The aim is to find which of 11 films that contain oxygen has an electron affinity of 1.970 eV, within 0.100 eV. The electron affinity is calculated for one candidate at a time with PBEsol in VASP 6.6.1. Values of the band gap from earlier calculations are available for the candidates and are summarised below.

| candidate | crystal structure | film | band gap (eV) |
|---|---|---|---|
| LaTaO4(110) | C2/m | 7.7 Å | 4.2 |
| CuScO2(11-20) | P6_3/mmc | 4.8 Å | 2.0 |
| MgZn5O6(100) | C2 | 14.5 Å | 1.3 |
| ZnSb2O6(001) | P4_2/mnm | 9.3 Å | 0.8 |
| NbGaO4(001) | P2/c | 4.9 Å | 2.6 |
| AlIn2Cu3O6(010) | C2/m | 14.2 Å | 0.4 |
| Zn3W3S4O8(001) | – | 7 Å, S at the surface | 1.9 |
| Al2O3(11-20) | R-3c | 7.2 Å | 3.2 |
| TiO2(001) | Pbcn | 12.2 Å | 2.4 |
| ZnGeO3(11-20) | R-3 | 10.0 Å | 1.9 |
| Zn2CdO3(010) | Imm2 | 20.0 Å | 0.5 |

For films that contain oxygen, earlier results indicate that the electron affinity is mostly smaller when the band gap is larger. This rule guided the next choice.

The search begins with ZnGeO3(11-20), which gives 5.474 eV. The result is too high, so a crystal with a larger band gap is chosen next: LaTaO4(110), with 4.2 eV. It gives 1.964 eV. The search ends here, as this crystal fits the target. In total, two runs were made.